## Selecting from crystals of four elements by formation energy

Among 13 crystals of four elements, we look for a formation energy of -1.199 eV/atom, within 0.100 eV/atom. The formation energy of each candidate is calculated in turn, with MACE-MPA-0 in MACE.

The table below lists the volume per atom of each candidate, taken from earlier calculations.

```
candidate    structure  volume per atom (Å³)
MgSc2Si2O8       P-3c1                13.375
ZnCd2SnO4         P3m1                16.187
KYHf2Te6          Amm2                36.934
Sc2AlBN4            Pm                10.553
Y2AlGa2N5         R-3m                11.370
ZrHfAlN3          P3m1                10.988
Lu2MgHfO6           R3                12.631
BaCaGa4P4        P-3m1                22.566
Mg2GaIn2Hg          Pm                23.019
SrCdSnH2          P3m1                19.116
Al2CdS2O2         Imma                14.492
Ba2Au3Bi3O8        R32                17.788
Zr2HfCN2        I4/mmm                12.255
```

For crystals of four elements, earlier results give a useful rule: the volume per atom and the formation energy mostly rise together, so a larger volume per atom points to a higher formation energy. We let this guide the search.

1. The first candidate is ZrHfAlN3, and its formation energy comes out as -1.470 eV/atom.
2. That is too low, so we turn to a crystal with a larger volume per atom: MgSc2Si2O8, with 13.375 Å³. It gives -3.156 eV/atom.
3. Here the rule of thumb fails: MgSc2Si2O8 takes us further from the target. The volume per atom alone does not decide the result, but we continue. We fell short, so next comes Mg2GaIn2Hg, whose volume per atom of 23.019 Å³ is larger. Its result is -0.074 eV/atom.
4. Fitting a straight line through the last two points, we aim for a volume per atom of about 19.499 Å³. That leads us to SrCdSnH2 (19.116 Å³), which gives -0.320 eV/atom.
5. The result is above the target, so the next candidate should have a smaller volume per atom. We take Al2CdS2O2, whose volume per atom is 14.492 Å³, and get -1.608 eV/atom.
6. A linear estimate from the last two results points to a volume per atom near 15.960 Å³. The closest remaining candidate is ZnCd2SnO4 (16.187 Å³), which gives -1.190 eV/atom.

That is within the tolerance, so this crystal is the one we wanted.